Which of 10 crystals of space group Immm has a net spin moment per atom of 0.35 μB, to within 0.03 μB? To answer this, the net spin moment per atom is calculated for one candidate at a time, with PBE+U in VASP 6.6.1. The table below lists the volume per atom of each candidate, taken from earlier calculations.

\begin{tabular}{lr}
\hline
candidate & volume per atom (Å³) \\
\hline
SrEu2Ni6As6 & 17.7 \\
Na2La2Cr3O10 & 12.1 \\
EuIn6Ag6 & 22.1 \\
LaEuCo2Ge4 & 19.1 \\
Gd3Fe4Ge4 & 17.9 \\
Mn3Fe4PbO12 & 10.8 \\
LuMn3Fe4O12 & 10.6 \\
CaNi2O3 & 10.8 \\
LuCo7O12 & 9.1 \\
SrMn3Fe4O12 & 10.7 \\
\hline
\end{tabular}

For crystals of space group Immm, previous results indicate that the net spin moment per atom is mostly larger where the volume per atom is larger. The search makes use of this when choosing the next crystal.

1. The first candidate is SrMn3Fe4O12, whose net spin moment per atom comes out as 0.18 μB.
2. Since the value falls short of the target, the next candidate should have a larger volume per atom. This is Mn3Fe4PbO12, at 10.8 Å³, which yields 0.16 μB.
3. The result for Mn3Fe4PbO12 moved away from the target, against the rule of thumb, so volume per atom is not all that counts. The search goes on. As the result lies below the target, the next choice is Na2La2Cr3O10, with a larger volume per atom of 12.1 Å³. It gives 0.35 μB.

The result fits the target, so this is the crystal in question. In all, three runs were made.